The lattice parameter a of NbMoN2 (P-6m2) is to reach 2.8678 Å within 0.0010 Å. The pressure needed is found by calculations with MACE-MPA-0 in MACE 0.3.16. Calculations can be run at 0, 2.5, 5, 7.5 and 10 GPa and at no other settings.

Run 1 at 0 GPa: 2.8919 Å.

2.5 GPa comes next, because the value is too high and pressure usually shortens the lattice parameters. It yields 2.8855 Å.

By a straight line through the last two runs, the target lies at about 9.4 GPa. Run at 10 GPa, the nearest available: 2.8672 Å.

The search is complete after three runs, as this result lies within tolerance.